# Finding the biaxial strain in the (001) plane that gives LaH2 (fluorite) a prescribed volume per atom

The volume per atom of LaH2 (fluorite) is to be brought to 14.94 Å³, with a tolerance of 0.01 Å³, by varying the biaxial strain in the (001) plane. All values are obtained from r2SCAN calculations in the unnamed plane-wave code. The settings at which a calculation may be performed are restricted to -1.5, -1, -0.5 and 0 %.

A first run is made at -1 %, and a value of 15.01 Å³ is obtained. It is known that stretching a crystal usually gives it more volume. With the current value too high, the setting is therefore moved to -1.5 %, and 14.94 Å³ is obtained. The target of 14.94 Å³ is thus met within the tolerance, and the search is complete after two runs.